We search for the strain along [100] under uniaxial stress at which the volume per atom of Mg7ZnO8 (Cmmm) reaches 9.398 Å³ within 0.005 Å³, computing each run with rigid-ion Morse in LAMMPS 22 Jul 2025. The setup permits runs at -2.25, -1.5, -0.75 and 0 %. No intermediate or further settings enter the calculation.

At 0 %, the first calculation yields 9.468 Å³. So far the value is too high. We know that stretching a crystal usually gives it more volume. The next run therefore uses -0.75 % and returns 9.433 Å³.

From a linear estimate through the last two points, the target lies at about -1.50 %. At the nearest setting, -1.5 %, we find 9.397 Å³. The result meets the target of 9.398 Å³ within the tolerance, so the search stops here.

Below we list the runs described so far, one row per run, in order of execution.

\begin{tabular}{lr}
\hline
strain (\%) & volume per atom (Å³) \\
\hline
0 & 9.468 \\
-0.75 & 9.433 \\
-1.5 & 9.397 \\
\hline
\end{tabular}